For SnSeS (P-3m1), the biaxial strain in the (0001) plane is sought at which the maximum zone-centre phonon frequency without LO shift equals 331.98 cm⁻¹ to within 0.50 cm⁻¹. Each run uses PET-MAD-S 1.6+D3(BJ) in UPET. Calculations are available only at 0, +0.5, +1 and +1.5 %.

The search begins at +1.5 %, with a result of 328.54 cm⁻¹. The value from the first run, at the end of the range, is too low. The search therefore continues on the one remaining side with +0.5 %, which yields 335.19 cm⁻¹.

Drawing a straight line through the last two results gives about +0.98 % for the target. We use +1 %, the nearest available setting, and obtain 331.92 cm⁻¹. The target value 331.98 cm⁻¹ is reached within the tolerance, which ends the search.